Which of 12 crystals of three elements has a shear modulus of 124.5 GPa, within 5.0 GPa? We calculate the shear modulus for one candidate at a time, with SevenNet-l3i5+D3(BJ) in SevenNet. Below is the mean nearest-neighbour distance of each candidate, as found in earlier calculations.

```
candidate              mean nearest-neighbour distance (Å)
MgCdS2 (I-42d)                                      2.4586
HfTiS4 (P-3m1)                                      2.4779
GaIn4N5 (I-4)                                       2.0678
CaMg2Sb2 (P-3m1)                                    2.9094
GaAlN2 (P3m1)                                       1.9091
Sc4InN5 (C2/m)                                      2.2315
Al2SeS (R3m)                                        2.3859
Na3AsSe3 (R3c)                                      2.6418
GaInAs2 (P3m1)                                      2.5228
HfGe5N8 (R-3m)                                      1.9445
GaInN2 (P3m1)                                       2.0047
NbRhSi (half-Heusler)                               2.5292
```

For crystals of three elements, earlier results link mean nearest-neighbour distance and shear modulus. Where the mean nearest-neighbour distance is larger, the shear modulus is mostly lower. This helps us pick candidates.

We start with NbRhSi. The result is 46.0 GPa. This lies below the target. So we move to a smaller mean nearest-neighbour distance. HfGe5N8 has 1.9445 Å and gives 123.9 GPa. This is the crystal we want. It took two runs to find it.